This search looks for the share of Te replaced by S at which the ionisation energy of PtTe2 (single layer) equals 4.76 eV, to within 0.04 eV. All runs are done with PBE in VASP 6.6.1. The available settings are 0, 50, 75 and 100 %, and no others can be run.

A first run at 75 % gives 5.72 eV.

This is above the target, and one run cannot tell which way to move. A second run at 50 % gives 4.88 eV.

The target is still ahead in the same direction. The next run is at 0 %. It gives 4.77 eV.

This is within the tolerance. The search is complete.